## Finding the biaxial strain in the (0001) plane at which ZnBeS2 (P3m1) reaches a target electronic permittivity

We determine at what biaxial strain in the (0001) plane the electronic permittivity of ZnBeS2 (P3m1) comes to 5.515 within a tolerance of 0.008. The calculations are carried out with PBE in Quantum ESPRESSO. Runs are available at -3, -1.5, 0, +1.5 and +3 % and at no other setting.

A first calculation at −3 % gives a value of 5.656.

With the first run placed at the outermost setting and its result above the target, every remaining candidate lies on one side. The next step is −1.5 %, and it gives 5.592.

Drawing a straight line through the two most recent results, we estimate that the target is reached near +0.3 %. We therefore run at 0 %, the closest available setting, and obtain 5.544.

A straight line through the last two runs reaches the target at about +0.9 %. The nearest available setting is +1.5 %, and there the calculation gives 5.510.

The result therefore agrees with the target of 5.515 within the tolerance, and no further runs are needed.